The aim was a mean nearest-neighbour distance of 2.681 Å for Nb3Al7Ru2 (Fmmm), within 0.002 Å, by adjusting the biaxial strain in the (100) plane. All runs were PBEsol calculations in VASP. The set-up only allows runs at -1.5, -1, -0.5 and 0 %, so I can't check any intermediate values.

A first calculation at 0 % came out at 2.719 Å. So far the value had come out too high. As stretching a crystal usually moves its atoms apart, the sensible next step was -1 %, and that run gave 2.694 Å.

Fitting a straight line to the last two runs points to about -1.52 %. The run at -1.5 %, as close to that as the settings allow, gave 2.681 Å. That falls within the tolerance, so no further runs were needed.